Selecting from crystals that contain arsenic by density

This workflow searches 15 crystals that contain arsenic for one whose density equals 6.4 g/cm³ to within 0.2 g/cm³, calculating candidates one after another with PET-OMAD-S in UPET.

The table below gives the mean atomic mass of each candidate, which is available before the search begins.

| candidate | structure | mean atomic mass (u) |
|---|---|---|
| AlGaIn2As4 | Pmm2 | 78.25 |
| Ga3AsP2 | I-4m2 | 57.67 |
| Y4Bi3As | Pm-3m | 132.19 |
| Zn2AsI | P-6m2 | 83.15 |
| Ga3As2N | Cm | 62.17 |
| Al5B2As7 | R3m | 48.64 |
| Hg3As2 | Pn-3m | 150.32 |
| Mg3Cu3As4 | P-43m | 56.32 |
| LaSc3As4 | Pm-3m | 71.68 |
| LuWAs3 | R-3c | 116.72 |
| ZnSnAsP | I2_12_12_1 | 72.50 |
| AuAsS | Pnma | 101.32 |
| CsSc2AsC | P4mm | 61.95 |
| Ta2AsP | Amm2 | 116.95 |
| Al3GaSb2AsP | Pm | 62.51 |

Since, among crystals that contain arsenic, the density has mostly been higher where the mean atomic mass is higher, the workflow takes this into account when choosing the next candidate.

Starting the search, Mg3Cu3As4 is calculated first and gives 4.8 g/cm³. With the last result too low, AlGaIn2As4 is chosen next for its higher mean atomic mass of 78.25 u. Its calculation gives 5.1 g/cm³. The result falls short of the target, so the search moves to AuAsS, whose mean atomic mass of 101.32 u is higher. It gives 7.5 g/cm³. Drawing a straight line through the two most recent results places the target near a mean atomic mass of 90.75 u. The nearest remaining crystal is Zn2AsI, at 83.15 u, which yields 6.3 g/cm³. With this value the crystal meets the requirement, and no further candidates need to be calculated.